### Selecting crystals of space group P3m1 by mean nearest-neighbour distance

Calculations with WC in Quantum ESPRESSO, done one candidate at a time, are used to find which of 16 crystals of space group P3m1 has a mean nearest-neighbour distance of 2.10 Å within 0.02 Å.

Each candidate's mean atomic mass, known beforehand, is given in the following table.

```
candidate,mean atomic mass (u)
MgZnHgS3,64.4
AlGaPN,35.4
ZnCdSeS,72.2
MgGeN2,31.2
WMoSiC,80.0
AlInSbP,73.6
In2AuPd2,127.9
LaAlP2,57.0
AlInBiP,95.4
Zn2TeSe,84.3
AlInAsP,61.9
Ga2SbP,73.0
TaWSiC,101.2
AlGaAsN,46.4
MgPbSeS,85.6
HfNbMo2C2,81.2
```

For crystals of space group P3m1, earlier results show that the mean nearest-neighbour distance is mostly larger where the mean atomic mass is higher. This rule guides which candidate comes next.

AlGaPN comes first. Its mean nearest-neighbour distance is 2.06 Å. The value is below the target. A candidate with a higher mean atomic mass, AlGaAsN at 46.4 u, gives 2.09 Å. With 2.09 Å, AlGaAsN meets the target of 2.10 Å. The search took two runs.